In this example, the question is at which biaxial strain in the (110) plane the volume per atom of Ge3C (P-4m2) reaches 16.75 Å³, within 0.03 Å³. To answer it, we run calculations with MACE-MPA-0 in MACE 0.3.16. You cannot pick any value you like here. Runs are possible at -2.4, -1.2, 0, +1.2 and +2.4 %, and at no other settings.

As a first run, we take +2.4 %. This gives 17.20 Å³. So far the value is too high. Since stretching a crystal usually gives it more volume, the next setting should lie on the side this points to, so we try 0 %. It gives 16.89 Å³. A straight line through the last two runs reaches the target at about -1.1 %. The nearest available setting is -1.2 %, which gives 16.74 Å³. This result is close enough to the target of 16.75 Å³, and the search stops here after three runs.